For LiNbO3 (R-3c), the biaxial strain in the (0001) plane is sought at which a volume per atom of 11.12 Å³ is obtained, with a tolerance of 0.04 Å³. All runs were carried out with rev-vdW-DF2 in CP2K. The settings accessible to the calculations are restricted to -3, -1.5, 0, +1.5 and +3 %.

At +3 %, a value of 11.31 Å³ is obtained.

The last value was found to be too high. This points to the side of +1.5 %, because stretching a crystal usually gives it more volume, and a value of 11.10 Å³ was obtained with that setting.

This result meets the target within the tolerance. The search was accordingly concluded, two runs having been made in all.

An interpolation between the runs places the exact value of 11.12 Å³ at about +1.64 %.